At what biaxial strain in the (111) plane is the mean nearest-neighbour distance of Si (diamond) equal to 2.331 Å, within 0.002 Å? We settle this with PET-OMat-S calculations in UPET 0.3.1. Calculations can be done at -2.4, -1.2, 0, +1.2 and +2.4 % and at no other settings.

At +2.4 %, the first result is 2.370 Å. The current value is too high. From physics, stretching a crystal usually moves its atoms apart, so the search moves on to +1.2 %. The result is 2.369 Å.

Still short of the target, so we push on to -1.2 %, which gives 2.348 Å. Drawing a straight line through the last two results, we expect the target at about -3.1 %. At -2.4 %, the nearest setting we can use, the result is 2.330 Å. This is within the tolerance, and no further runs are needed.